This search concerns AlTl3 (P-6m2): which pressure gives a Fermi velocity of 8.70 ×10⁵ m/s, within 0.03 ×10⁵ m/s? Each run is a PBE calculation in GPAW. The settings available for the runs are 0, 0.5, 1 and 2 GPa, and no others.

We start at 0.5 GPa and get 8.82 ×10⁵ m/s. Too high so far. To learn which way to move, we add a run at 0 GPa, which gives 8.68 ×10⁵ m/s. That is within the tolerance, and the search ends after two runs.